The task here is to find the biaxial strain in the (100) plane at which FeNi (C2/m) has a density of 8.273 g/cm³, allowing 0.020 g/cm³ either way. The calculations use PET-OMat-S in UPET. I can only run the calculation at the following settings: -1.5, -0.75, 0, +0.75 and +1.5 %.

A run at +0.75 % comes first, and it yields 8.366 g/cm³.

My result is too high at this point. Since stretching a crystal usually lowers its density, the next setting should be +1.5 %. It gives 8.282 g/cm³.

With this I have reached 8.273 g/cm³ within the tolerance, after two runs in all.